The electron affinity of 15 films that contain phosphorus is to be calculated with LDA in CP2K 2026.2, one candidate at a time, until one meets 3.47 eV within 0.06 eV. All structures had previously been relaxed with r2SCAN, a different method from the one used for the properties. Values of the band gap from earlier calculations are available for all candidates and appear in the table that follows.

```
candidate          crystal structure    film  band gap (eV)
AlGa3P2N2(010)                    Cm   3.5 Å           2.45
AlGa2In2P5(11-20)                R3m   7.9 Å           1.28
Al4As3P(010)                      Cm   7.9 Å           1.81
Ga2In3P5(100)                     C2  18.0 Å           1.03
ZnSiP2(110)                    I-42d   5.7 Å           0.27
Al5SbAs3P(010)                    Cm   6.1 Å           0.21
Mg2PCl(11-20)                  P-6m2   6.7 Å           1.20
AlGaAsP(11-20)                  P3m1   7.9 Å           1.63
In5As4P(100)                   I-4m2   8.6 Å           0.82
GaAlP2(11-20)                   P3m1   9.6 Å           1.64
In5AsP3N(010)                   Imm2   4.1 Å           0.41
AlGa3PN3(010)                     Cm   6.7 Å           1.58
In5Sb3P2(100)                   Imm2   4.4 Å           1.31
Ga5As2P3(100)                     C2  17.5 Å           1.00
In3P2N(11-20)                   P3m1   5.9 Å           0.46
```

Among films that contain phosphorus, a larger band gap has mostly gone with a smaller electron affinity in earlier results, which helped direct the search.

For the first candidate, Ga5As2P3(100), the calculation gives 3.83 eV.

The value exceeds the target, so the next candidate has a larger band gap. This is AlGa2In2P5(11-20), with 1.28 eV, and it gives 4.26 eV.

The result for AlGa2In2P5(11-20) runs against the rule of thumb and away from the target, indicating that the band gap does not fully determine it. The search proceeds. To bring the result down, we choose a crystal with a larger band gap, AlGa3P2N2(010) at 2.45 eV, which gives 3.50 eV.

Since this result lies within the tolerance, the crystal is the one sought, and no further candidates were needed.